We search for the pressure that brings the shortest interatomic distance of Be12Mo (I4/mmm) to 2.056 Å. The tolerance is 0.003 Å. All runs use PBEsol in the unnamed plane-wave code. Runs are possible only at -2, -1, 0, 0.3, 0.7, 1.5, 3, 5, 7.5 and 10 GPa.

The search begins with a run at 0 GPa, which gives 2.091 Å. So far the result is too high. Since pressure usually brings the atoms closer together, the next run uses 5 GPa. The result is 2.068 Å. Drawing a straight line through the last two results gives about 7.61 GPa. The nearest setting we can use is 7.5 GPa. There the value is 2.057 Å. The result lies within the tolerance. No further runs are needed.